## The strain along [0001] under uniaxial stress that brings SiGeSn (P3m1) to a chosen mean nearest-neighbour distance

At what strain along [0001] under uniaxial stress does the mean nearest-neighbour distance of SiGeSn (P3m1) reach 2.5194 Å, within 0.0020 Å? Calculations with r2SCAN in VASP answer the question. Runs were possible at a fixed set of values, namely -2.4, -1.2, 0, +1.2 and +2.4 %.

We start at +2.4 %. The result is 2.5443 Å. A known effect guides the next step: stretching a crystal usually moves its atoms apart. The value so far is too high. So the search moves to +1.2 %. That run gives 2.5361 Å. By a linear estimate, the target lies near -1.2 %. The next run uses the closest setting, -1.2 %. It returns 2.5193 Å. The value falls within the tolerance. With three runs, the search is complete.